For In6AsP5 (C222), I searched for the biaxial strain in the (001) plane that gives a strain normal to the plane of −2.2 % within 0.2 %, using SevenNet-0 in SevenNet. There are no runs outside -2.4, -1.2, +1.2 and +2.4 %, so intermediate settings cannot be checked.

Starting at +1.2 % gives −1.1 %. Current result: too high. A crystal that is stretched in a plane usually gets thinner across it, so the correction points one way, and +2.4 % is the next run. It gives −2.2 %. That is within the tolerance of the target, so the search stops here after two runs.